Which of 14 crystals of space group Cmcm has a volume per atom of 8.6 Å³, within 0.6 Å³? To find out, I calculated the volume per atom for one candidate at a time. I used SevenNet-l3i5 in SevenNet 0.13.0.

For all candidates, the mean atomic mass is already available. The following table lists it.

| candidate | mean atomic mass (u) |
|---|---|
| FeCo3Ge | 61.05 |
| Hf3Co2Si3 | 92.20 |
| TiCo2Mo2Si3 | 55.24 |
| YSc2In2N5 | 47.85 |
| CrB | 31.40 |
| FeSb | 88.80 |
| Co6Cu | 59.59 |
| BaSi | 82.71 |
| MgTi2O5 | 25.00 |
| LaRe2SiC | 110.29 |
| SrCuBiSe3 | 99.51 |
| ZnTe | 96.49 |
| Cu2O | 47.70 |
| Cu | 63.55 |

We use a trend to guide the search. For crystals of space group Cmcm, earlier results link a higher mean atomic mass to a larger volume per atom in most cases. I started with Hf3Co2Si3. The calculation gives 15.2 Å³. This result is too high. So the next candidate should have a lower mean atomic mass. I chose Cu, with a mean atomic mass of 63.55 u. It gives 12.4 Å³. The last result is above the target. So I looked for a lower mean atomic mass. YSc2In2N5 has a mean atomic mass of 47.85 u and gives 12.9 Å³. The result for YSc2In2N5 moved away from the target, against the rule of thumb. So the mean atomic mass is not all that counts. The search continues. Since the value is too high, the search moves to a lower mean atomic mass. The next candidate is CrB, with 31.40 u. It gives 8.4 Å³. This crystal meets the target. No further candidates need to be checked.